Which pressure brings the lattice parameter c of ZrHf3 (Pmm2) to 5.546 Å within 0.002 Å? Runs with PET-OMat-S in UPET 0.3.1 answer this. Calculations exist for 0, 0.5, 1 and 2 GPa and for no other settings.

At 0 GPa, the first run gives 5.557 Å. The value so far is too high. Since pressure usually shortens the lattice parameters, the next setting is 1 GPa. It gives 5.538 Å. A straight line through the last two points gives about 0.58 GPa. The nearest available setting is 0.5 GPa. It yields 5.547 Å. The value is close enough. The search ends after three runs.